At which share of Al replaced by In does the longitudinal speed of sound of AlSiCN (P3m1) reach 11.055 km/s, within 0.200 km/s? We answer this with MACE-MPA-0+D3(BJ) calculations in MACE. Runs are only possible at the following settings: 0, 33.3, 66.7 and 100 %.

A first calculation at 66.7 % yields 7.905 km/s. The value is below the target. One run alone cannot tell us the direction, so we try 33.3 % next and obtain 9.096 km/s. The step helped, though not enough. Continuing to 0 % gives 11.007 km/s. This is close enough to the target of 11.055 km/s, within the tolerance, and the search ends after three runs.